### Dependence of the mean nearest-neighbour distance of TaNbC2 (P-6) on pressure, with a search for a set value

This section determines the pressure at which the mean nearest-neighbour distance of TaNbC2 (P-6) reaches 2.135 Å, within 0.001 Å. The answer is obtained from PET-OMat-S calculations in UPET 0.3.1. The available runs are restricted to the settings 0, 2.5, 5, 7.5 and 10 GPa.

The initial run is made at 0 GPa and gives 2.147 Å. It is known that pressure usually brings the atoms closer together. With the present value too high, the appropriate next setting is 5 GPa, and it gives 2.135 Å. With this result the target of 2.135 Å is met within the tolerance, and the search ends.